**Which of the crystals of space group P3m1 that contain oxygen has the wanted mean nearest-neighbour distance**

Aim: among 10 crystals of space group P3m1 that contain oxygen, find one with a mean nearest-neighbour distance of 2.1448 Å, within 0.0090 Å. Candidates are calculated one by one with LDA in the unnamed plane-wave code.

The mean atomic mass of each candidate is already known:

```json
[
  {"candidate": "Zn5CdS2O4", "mean atomic mass (u)": 47.29},
  {"candidate": "Zn5CdO6", "mean atomic mass (u)": 44.61},
  {"candidate": "SiGe3O8", "mean atomic mass (u)": 31.16},
  {"candidate": "Ta2SeO3", "mean atomic mass (u)": 81.48},
  {"candidate": "MnCd2NiO4", "mean atomic mass (u)": 50.31},
  {"candidate": "AlAgO2", "mean atomic mass (u)": 41.71},
  {"candidate": "GaAgO2", "mean atomic mass (u)": 52.40},
  {"candidate": "GaCuO2", "mean atomic mass (u)": 41.32},
  {"candidate": "Rb2KNb3O9", "mean atomic mass (u)": 42.18},
  {"candidate": "InAgO2", "mean atomic mass (u)": 63.67}
]
```

Since a higher mean atomic mass has mostly meant a larger mean nearest-neighbour distance for crystals of space group P3m1 that contain oxygen in earlier results, the next candidate is picked by its mean atomic mass. First candidate: Rb2KNb3O9, with a mean nearest-neighbour distance of 2.0725 Å. Since the result falls short of the target, the next candidate is chosen with a higher mean atomic mass. This is MnCd2NiO4, with a mean atomic mass of 50.31 u, and its calculation yields 1.9796 Å. The result for MnCd2NiO4 moved away from the target, against the rule of thumb, so mean atomic mass is not all that counts. The search goes on. To go up, the next choice is InAgO2, whose mean atomic mass of 63.67 u is higher. It gives 2.0794 Å. To go up, the next choice is Ta2SeO3, whose mean atomic mass of 81.48 u is higher. It gives 2.1477 Å. With this result the search has found its crystal, after four runs.